Crystals of space group P-4m2 that contain carbon: selection by maximum zone-centre phonon frequency without LO shift

Target: maximum zone-centre phonon frequency without LO shift of 465.2 cm⁻¹, tolerance 10.0 cm⁻¹, among 13 crystals of space group P-4m2 that contain carbon. Maximum zone-centre phonon frequency without LO shift is computed per candidate, using PET-OMat-S in UPET.

Bulk modulus of the candidates, from earlier calculations:

```
candidate	bulk modulus (GPa)
Ti3V3Tl2C2	150.4
Si14GeC	91.0
TiSi3C4	188.8
Sc2Pd3Ru3C2	191.2
Si3C	123.8
Cd2Co3Ni3C2	191.5
NbSiC2	184.3
GeSnPbC	58.5
Mg2Co3Ni3C2	182.4
GePb4C3	63.5
Mn3In2Re3C2	145.8
Si2GeC	113.8
HfTaC2	187.3
```

Earlier results on crystals of space group P-4m2 that contain carbon show a trend: where bulk modulus is higher, maximum zone-centre phonon frequency without LO shift is mostly higher. Candidates are chosen with this in mind. Starting point TiSi3C4, result 835.4 cm⁻¹. The result is above target, so GeSnPbC, with a lower bulk modulus of 58.5 GPa, is next. It gives 447.9 cm⁻¹. Linear estimate: bulk modulus near 64.3 GPa. GePb4C3, at 63.5 GPa, is nearest among those left and gives 467.9 cm⁻¹. Match found after three runs: this is the crystal that was sought.